Among 11 crystals of four elements, a crystal is sought whose volume per atom lies within 0.70 Å³ of 24.70 Å³. The volume per atom is obtained candidate by candidate from PBEsol calculations in Quantum ESPRESSO 7.5.

The table below gives the known mean atomic mass for every candidate.

| candidate | structure | mean atomic mass (u) |
|---|---|---|
| Cs2AgSbI6 | Fm-3m | 126 |
| AlGa2InO6 | P-3m1 | 38 |
| BeCdTeSe | P3m1 | 82 |
| Zr2Hf3SnO2 | C2 | 109 |
| MgCr4NiO8 | F-43m | 30 |
| GaCuSiSe4 | Ama2 | 68 |
| Ti2SiSnO8 | I-4m2 | 31 |
| Rb2GePbO4 | C2 | 64 |
| BaGa2Si2O8 | P-3 | 35 |
| La6ZnSnC2 | P4/mmm | 104 |
| Zr2Hf2C3N | R3m | 74 |

Within crystals of four elements, earlier results suggest that the volume per atom is mostly larger where the mean atomic mass is higher. The candidates are chosen with this in mind.

1. The search started from Rb2GePbO4, for which the calculated volume per atom is 21.23 Å³.
2. The result lies below the target. Accordingly, BeCdTeSe was selected, whose mean atomic mass of 82 u is higher. Its calculation yielded 24.98 Å³.

As this agrees with the target of 24.70 Å³, the crystal in question is the one sought, found after two runs.